Which of 10 crystals that contain cobalt has a volume per atom of 14.952 Å³, to within 0.200 Å³? To answer this, the volume per atom is calculated candidate by candidate with r2SCAN, using the unnamed plane-wave code.

The table below gives the known mean atomic mass of all candidates.

<table>
<tr><th>candidate</th><th>structure</th><th>mean atomic mass (u)</th></tr>
<tr><td>Co2NiRuSi8</td><td>Pmm2</td><td>42</td></tr>
<tr><td>Co3S4</td><td>Fd-3m</td><td>44</td></tr>
<tr><td>Sc3CoCu2</td><td>P-3m1</td><td>53</td></tr>
<tr><td>Al4Co3Ru</td><td>Im-3m</td><td>48</td></tr>
<tr><td>Co2As2O7</td><td>C2/m</td><td>35</td></tr>
<tr><td>Co2NiRuSi8</td><td>P2/m</td><td>42</td></tr>
<tr><td>Ta3Co7Mo3</td><td>R3m</td><td>96</td></tr>
<tr><td>CoB</td><td>Pnma</td><td>35</td></tr>
<tr><td>V2MnCoBi2</td><td>R3m</td><td>106</td></tr>
<tr><td>CaCo2Ge2</td><td>I4/mmm</td><td>61</td></tr>
</table>

Earlier results for crystals that contain cobalt show that those with a higher mean atomic mass mostly also have a larger volume per atom, and this guides the choice of the next candidate.

The calculation for CoB, the first candidate, yields 7.554 Å³. The result is below the target, so we continue with V2MnCoBi2, a candidate with a higher mean atomic mass (106 u), and obtain 17.266 Å³. By a straight line through the last two results, the target lies near a mean atomic mass of 89 u. Ta3Co7Mo3 comes closest among the rest (96 u) and gives 12.858 Å³. The search ends here without a match. Judging from the results so far and the rule that guided the selection, the sought crystal should have a mean atomic mass between 96 u and 106 u, yet none of the untried candidates falls within that interval. The closest result was that of Ta3Co7Mo3, with 12.858 Å³.